# Determination of the pressure at which ZrMoN2 (P-3m1) attains a target mean nearest-neighbour distance

For ZrMoN2 (P-3m1), the pressure giving a mean nearest-neighbour distance of 2.1938 Å, with a tolerance of 0.0008 Å, was searched for. The calculations were carried out at the PBEsol level using Quantum ESPRESSO. The accessible settings are restricted to 0, 2.5, 5 and 7.5 GPa, and no runs are possible at any other value.

At 0 GPa, a value of 2.2049 Å was obtained in the first run. So far the result is too high. It is known that pressure usually brings the atoms closer together. Accordingly, 5 GPa is chosen as the next setting, and 2.1936 Å is obtained. The tolerance is met, and the search is concluded with two runs in total.